Which of the crystals that contain arsenic has the required minimum direct gap

Given 11 crystals that contain arsenic, we look for one whose minimum direct gap equals 0.89 eV within 0.06 eV, calculating candidates one by one with HSE06@PBE in GPAW. All structures had been relaxed with PBEsol before these calculations were made. Each candidate's mean atomic mass, known in advance, is given below.

| candidate | mean atomic mass (u) |
|---|---|
| BaCaMg4As4 (P2/m) | 57.43 |
| Al4AsP3 (Cm) | 34.47 |
| Ga3SbAs2 (Cc) | 80.13 |
| AlGa3Sb2As2 (Pmm2) | 78.69 |
| Al5Ga2InAs6P2 (Pm) | 56.29 |
| NaSnAs (P6_3mc) | 72.21 |
| AlGa2InAs4 (Pm) | 72.62 |
| Au3AsS3 (R3c) | 108.86 |
| Ba5As3H (P6_3/mcm) | 101.38 |
| Ga6AsN5 (P31m) | 46.94 |
| Li6AsClO5 (F-43m) | 17.85 |

In earlier results for crystals that contain arsenic, crystals with a higher mean atomic mass mostly have a smaller minimum direct gap. This rule, which applies to crystals that contain arsenic, directs the search.

1. Start with AlGa2InAs4. The result is 1.28 eV.
2. This result is too high. A crystal with a higher mean atomic mass is tried next. That is Ga3SbAs2, with a mean atomic mass of 80.13 u. It gives 0.89 eV.

The result meets the target of 0.89 eV, so this is the crystal that was looked for.